Using SevenNet with SevenNet-l3i5, runs at several values of the share of Ba replaced by Sr are made until the density of Ba6GaBiO2 (P4/mmm) is within 0.03 g/cm³ of 5.43 g/cm³. Runs are available only at the following settings: 0, 16.7, 50, 83.3 and 100 %.

The first calculation is done at 50 % and comes out at 5.22 g/cm³. Too low so far. To find out which way to move, a second run is done at 16.7 %, with a result of 5.42 g/cm³. This result is close enough to the target of 5.43 g/cm³, and the search stops after two runs.